**Setting shear strain between [0001] and [1-100] so that LiScF4 (R-3m) has the wanted mean nearest-neighbour distance**

Question: at which shear strain between [0001] and [1-100] does the mean nearest-neighbour distance of LiScF4 (R-3m) reach 2.116 Å, within 0.001 Å? Answered with PET-OMat-S calculations in UPET. Only the settings 0, +1.5, +3 and +4.5 % are open for runs.

At 0 % the calculation gives 2.124 Å.
The first run used a setting at one end of the available range, and its value came out too high. Only settings on one side remain, so the next run uses +1.5 %. It gives 2.121 Å.
From a linear estimate, the target lies at about +4.0 %. Running the nearest setting, +4.5 %: 2.116 Å.
This is within the tolerance, so the search ends.